### Searching crystals that contain gallium for a given Debye temperature

We look among 15 crystals that contain gallium for one whose Debye temperature is 426 K, to within 10 K. Each candidate is calculated separately with PET-MAD-S 1.6 in UPET 0.3.1. Earlier calculations give the mean nearest-neighbour distance for each candidate, as follows.

| candidate | mean nearest-neighbour distance (Å) |
|---|---|
| Ga3In2AsN4 (P1) | 2.052 |
| ScGaIn4N6 (Cm) | 2.058 |
| CaGa2Sb2 (R-3m) | 2.707 |
| AlGa2Sb3 (P3m1) | 2.661 |
| LuGaIn2 (P4/mmm) | 3.088 |
| Ga3In3Sb5As (Cm) | 2.622 |
| GaAgTe2 (I-42d) | 2.683 |
| GaIn3Sb4 (P-43m) | 2.740 |
| AlGaIn4Sb2As4 (P3m1) | 2.581 |
| VGaSb4S10 (Cm) | 2.355 |
| Ga3InSb4 (P-43m) | 2.690 |
| Al3GaSb4 (Pm) | 2.670 |
| Sc4GaN5 (C2/m) | 2.199 |
| Y6AlGaC2 (Fm-3m) | 2.634 |
| AlGaSbAs (Cm) | 2.515 |

The choice is guided by earlier results for crystals that contain gallium, in which a larger mean nearest-neighbour distance mostly meant a lower Debye temperature.

The first run, for CaGa2Sb2, gives 246 K. Too low. So next a crystal with a smaller mean nearest-neighbour distance: VGaSb4S10, whose mean nearest-neighbour distance is 2.355 Å. It gives 214 K. The rule of thumb fails for VGaSb4S10: its result moves away from the target. The mean nearest-neighbour distance is not the whole story, and we keep going. Since that is too low, we pick a crystal with a smaller mean nearest-neighbour distance, namely Ga3In2AsN4 at 2.052 Å. It gives 443 K. The last two results, on a straight line, point to a mean nearest-neighbour distance of about 2.074 Å. ScGaIn4N6 is closest with 2.058 Å and gives 419 K. So this is the crystal we were looking for.